# Biaxial strain in the (001) plane at which Sc4InN5 (Immm) attains the wanted mean nearest-neighbour distance

Sought is the biaxial strain in the (001) plane at which Sc4InN5 (Immm) has a mean nearest-neighbour distance of 2.226 Å, within 0.002 Å. Calculations with r2SCAN in VASP are used. Runs are restricted to -1.5, 0, +1.5 and +3 %, and no other settings can be used.

A first run is made at +1.5 %, giving 2.256 Å. It is known that stretching a crystal usually moves its atoms apart. With the current value too high, 0 % was therefore chosen next, and 2.243 Å was obtained. From a straight line through the last two results, the target is expected at about −2.0 %. The run at −1.5 %, the nearest possible, gives 2.227 Å. This is within the tolerance, and the search ends.